We search for the thickness of a film with (11-20) faces that sets the band gap of Zn3HgS4 (P3m1) to 2.2 eV within 0.1 eV. Each run uses PBE+D3(BJ) in CP2K. The crystal structures were relaxed beforehand with PBEsol. Calculations are available only at 3.9, 5.8, 7.7 and 9.6 Å.

We start at 9.6 Å. This gives 1.7 eV. The opening run, at an extreme setting, returns too low a value. This leaves settings on one side only. With 7.7 Å, the result is 1.9 eV. The last step approached the target without reaching it. We push on to 5.8 Å and obtain 2.2 eV. At 5.8 Å, we obtain 2.2 eV. This satisfies the target of 2.2 eV.